Question: which of 12 crystals of two elements has an effective electron mass of 0.26 mₑ, within 0.03 mₑ? Effective electron mass was calculated one candidate at a time with PBEsol in PySCF 2.15.1. The minimum direct gap of each candidate is known from earlier calculations:

```
candidate,structure,minimum direct gap (eV)
K2O,antifluorite,2.735
LiO,P6_3/mmc,2.125
AlN,wurtzite,4.177
ZnSe,P6_3mc,1.169
ZrO2,fluorite,3.814
HfO2,P4_2/mnm,3.870
BaTe,rock salt,1.815
CdSe,wurtzite,0.494
BaSe3,P-42_1m,0.923
LiCl,rock salt,6.256
ZnTe,wurtzite,1.303
SrTe,rock salt,2.464
```

Earlier results for crystals of two elements show that those with a larger minimum direct gap mostly have a larger effective electron mass. That guides the choice here. Starting with HfO2, the effective electron mass comes out as 0.73 mₑ. Too high, so next a crystal with a smaller minimum direct gap: ZnSe (1.169 eV), which gives 0.09 mₑ. Fitting a line through the last two results gives a minimum direct gap of roughly 1.886 eV. Of the remaining crystals, BaTe comes closest with 1.815 eV, and gives 0.26 mₑ. This crystal meets the target within the tolerance. Total: three runs.